The question was which of 11 films with (11-20) faces has an ionisation energy of 4.4 eV, within 0.1 eV. We calculated the ionisation energy for one candidate at a time with revTPSS in VASP. Structure relaxation had been done in advance, with r2SCAN. Each candidate's band gap had been calculated earlier. These values are given below.

| candidate | crystal structure | film | band gap (eV) |
|---|---|---|---|
| MgSe(11-20) | wurtzite | 6.3 Å | 3.125 |
| AgHF2(11-20) | R-3m | 3.7 Å | 2.650 |
| Al4SbAsP2(11-20) | R3m | 8.1 Å | 0.983 |
| AlInSbP(11-20) | R3m | 4.3 Å | 1.754 |
| Al5SbAs3P(11-20) | R3m | 6.1 Å | 0.186 |
| NaTaN2(11-20) | R-3m | 9.3 Å | 1.620 |
| LiBC(11-20) | P6_3/mmc | 6.9 Å | 1.154 |
| ScAl2InN4(11-20) | P3m1 | 8.3 Å | 1.540 |
| Sn3TeSe2(11-20) | P-3m1 | 4.4 Å | 1.160 |
| Mg4Se3S(11-20) | P-6m2 | 11.1 Å | 2.545 |
| SnPb2Se3(11-20) | P-3m1 | 8.6 Å | 0.894 |

The choice followed earlier results for films with (11-20) faces, in which a larger band gap was mostly accompanied by a higher ionisation energy.

1. The search began with Sn3TeSe2(11-20). Its ionisation energy was 4.7 eV.
2. The value was above the target. We moved to a smaller band gap and took SnPb2Se3(11-20) (0.894 eV), which gave 4.4 eV.

This crystal met 4.4 eV, which ended the search after two runs.